**Adjusting biaxial strain in the (0001) plane to reach a set mean nearest-neighbour distance in SrAlGeH (P3m1)**

For SrAlGeH (P3m1), the biaxial strain in the (0001) plane was sought at which the mean nearest-neighbour distance equalled 2.1113 Å to within 0.0020 Å. The runs used PBEsol in ABINIT 10.8.3. Runs were possible only at the following settings: -1, 0, +1 and +2 %.

Starting at 0 %, the calculated value was 2.1227 Å. At this point the result was too high. It is known that stretching a crystal usually moves its atoms apart. The search therefore moved to -1 %, which gave 2.1117 Å. This met the tolerance, and no further runs were needed. In total, two runs were made.